The aim is to determine at which biaxial strain in the (110) plane the minimum direct gap of C (diamond) reaches 5.869 eV, within 0.060 eV. This is addressed with calculations at the GFN1-xTB level in tblite. Calculations are available only at 0, +1, +2 and +3 %.

Initially, a run is made at 0 %. It returns 6.040 eV. A value that is too high at the very edge of the range leaves only one direction open. Accordingly, +2 % is tried next, with a result of 5.455 eV.

On a linear estimate from the last two points, the target would be met at about +0.6 %. A run at +1 %, the nearest setting available, gives 5.743 eV. No available setting meets the target. The results for the adjacent settings 0 % and +1 % bracket 5.869 eV, yet both fall outside the tolerance. The nearest result is that of +1 %, namely 5.743 eV, and a straight line between the two results reaches the target at roughly +0.6 %.